At which share of Pt replaced by Pd does the lattice parameter c of Pt4Si3Ge (Pm) come to 6.091 Å, to within 0.008 Å? Calculations with PBE in VASP are used to find out. Only the settings 0, 25, 50, 75 and 100 % can be run.

The first run, at 75 %, gives 6.168 Å. The result exceeds the target. A second run at 100 %, needed to establish the direction, yields 6.214 Å. A straight line through the last two points meets the target at about 33 %, so the next run is at 25 %, the nearest available setting. It gives 6.087 Å. This meets the target of 6.091 Å within the tolerance, and the search stops here.